This entry searches 10 films with (100) faces for an ionisation energy of 6.895 eV, within 0.070 eV. Each candidate is calculated in turn with PBEsol in VASP. All calculations start from structures that had been relaxed with PBE. For each candidate, the band gap is known from earlier calculations. The values follow.

<table>
<tr><th>candidate</th><th>crystal structure</th><th>film</th><th>band gap (eV)</th></tr>
<tr><td>ZrO2(100)</td><td>P4_2/nmc</td><td>5.4 Å</td><td>2.64</td></tr>
<tr><td>ZnCd2Se3(100)</td><td>I-4m2</td><td>6.4 Å</td><td>1.45</td></tr>
<tr><td>Zn4CdTe5(100)</td><td>I-4m2</td><td>6.6 Å</td><td>1.54</td></tr>
<tr><td>Al3B2P5(100)</td><td>Imm2</td><td>3.6 Å</td><td>1.40</td></tr>
<tr><td>SrTiO3(100)</td><td>I4/mcm</td><td>11.1 Å</td><td>2.46</td></tr>
<tr><td>AlGa2SbAs2(100)</td><td>I-4m2</td><td>4.2 Å</td><td>1.01</td></tr>
<tr><td>ScPO4(100)</td><td>I-4</td><td>14.3 Å</td><td>2.84</td></tr>
<tr><td>ScInO3(100)</td><td>C2/m</td><td>11.5 Å</td><td>2.32</td></tr>
<tr><td>Al4N3F3(100)</td><td>C2</td><td>16.4 Å</td><td>1.57</td></tr>
<tr><td>HfTiO4(100)</td><td>Pmn2_1</td><td>5.9 Å</td><td>4.06</td></tr>
</table>

Within films with (100) faces, the ionisation energy is mostly higher where the band gap is larger. Earlier results show this trend. It guides which candidate comes next.

1. The first run is for AlGa2SbAs2(100). Its ionisation energy is 5.004 eV.
2. Too low. ScPO4(100) is chosen next for its larger band gap of 2.84 eV. The result is 6.856 eV.

The search ends with this crystal, after two runs. Its result is within the tolerance.